We want the biaxial strain in its plane that brings the electron affinity of BiIO (single layer) to 5.16 eV, give or take 0.02 eV. Calculations with LDA, run in GPAW, are used to find it. Before these calculations, all structures were relaxed with r2SCAN. For reference, the available settings are 0, +0.75, +1.5 and +2.25 %, and no others.

Starting at 0 %, the result is 5.05 eV.

Value too low on the first run, at the limit of the range. With only one side left to try, +0.75 % is the obvious next step. It returns 5.16 eV.

This meets the target of 5.16 eV to within the tolerance, and the search ends.